For ScAlN2 (Pmmn), the thickness of a film with (010) faces is adjusted until the electron affinity comes to 2.556 eV, within 0.030 eV. The electron affinity is calculated with r2SCAN in VASP. Before these calculations, all structures had been relaxed with PBEsol. Runs are available only at 4.4, 6.5, 8.7 and 10.9 Å.

Starting at 4.4 Å, the calculation gives 2.032 eV. The starting setting was the most extreme one available. Its value fell short of the target. Settings on the far side do not exist, so the search moved the other way. With 8.7 Å, the value is 2.559 eV. The search finished after two runs. The last result is within the tolerance.